Which of 10 films that contain platinum has a density of states near the Fermi level of 1.013 states/eV per atom, within 0.060 states/eV per atom? The density of states near the Fermi level is calculated with PBE in VASP for one candidate at a time. Listed below is the mean nearest-neighbour distance of each candidate, taken from earlier calculations.

```
candidate	crystal structure	film	mean nearest-neighbour distance (Å)
MnPt3(111)	Cu3Au type	6.8 Å	2.75
PdPt(100)	–	9 Å, Pd at the surface	2.76
PdPt3(111)	Cu3Au type	4.6 Å	2.77
HfPtSi2(010)	Pmc2_1	6.8 Å	2.52
Pd2Pt(110)	–	8 Å, Pt at the surface	2.69
ScAlPt6(111)	–	9 Å, Al at the surface	2.72
AuPtRh(0001)	–	14 Å, Au at the surface	2.75
PdPtSi2(001)	P2_1/m	6.1 Å	2.44
Fe3Pt(111)	–	9 Å, Fe at the surface	2.61
Fe2Ni2Pt(100)	–	7 Å, Pt at the surface	2.47
```

Since earlier results for films that contain platinum show a larger mean nearest-neighbour distance mostly going with a higher density of states near the Fermi level, the candidates are chosen accordingly.

1. To begin with, PdPt3(111) is calculated and yields 2.204 states/eV per atom.
2. Next, because the value is too high, comes HfPtSi2(010), whose mean nearest-neighbour distance of 2.52 Å is smaller. Its result is 0.691 states/eV per atom.
3. That is too low, so a crystal with a larger mean nearest-neighbour distance comes next: Fe3Pt(111), whose mean nearest-neighbour distance is 2.61 Å. It gives 1.217 states/eV per atom.

No crystal was found. According to the guiding rule and the values computed so far, the wanted structure should have a mean nearest-neighbour distance between 2.52 Å and 2.61 Å, but no untried candidate has a value in that range. The closest result was the 1.217 states/eV per atom obtained for Fe3Pt(111).